## Using pressure to steer BaO (rock salt) toward a chosen Debye temperature

This search concerns BaO (rock salt): which pressure gives a Debye temperature of 307.67 K, within 0.60 K? Each run is a PBEsol calculation in Quantum ESPRESSO 7.5. The settings available for the runs are 0, 1.5, 3 and 6 GPa, and no others.

Run one is at 0 GPa. It gives 303.06 K.

The value from the first run, made at the extreme setting, is too low. With only one direction left, we take 1.5 GPa next. The result is 307.55 K.

This is within the tolerance, so the search ends here.